# Adjusting thickness of a film with (100) faces to set the ionisation energy of Ga3As2P (I-4m2)

The aim was an ionisation energy of 5.26 eV for Ga3As2P (I-4m2), with a tolerance of 0.01 eV, reached by varying the thickness of a film with (100) faces. All runs were done in the unnamed plane-wave code at the r2SCAN+rVV10 level. Runs were available for 4, 6, 8 and 10 Å, and only for these.

A first run was made at 8 Å. It gave 5.30 eV. Too high so far. The direction could not be told from one run, so a run at 10 Å was added, which gave 5.26 eV. With this the target of 5.26 eV was met within the tolerance, and the search stopped.